## Tuning the strain normal to the plane of Ag5Au4Sn3 (P3m1) by biaxial strain in the (0001) plane

Using VASP 6.6.1 with PBEsol, we searched for the biaxial strain in the (0001) plane that brought the strain normal to the plane of Ag5Au4Sn3 (P3m1) to 2.728 %, within a tolerance of 0.200 %. Only the settings -2.4, -1.2, +1.2 and +2.4 % were available for the calculations.

A first calculation was performed at +2.4 % and yielded -1.920 %.

It is known that a crystal that is stretched in a plane usually gets thinner across it. As the current value was too low, +1.2 % was tried next and yielded -1.023 %.

Drawing a straight line through the last two points gave an estimate of about -3.8 %. The nearest available setting was -2.4 %, which gave 2.836 %.

The target of 2.728 % was thus met within the tolerance, and no further runs were made.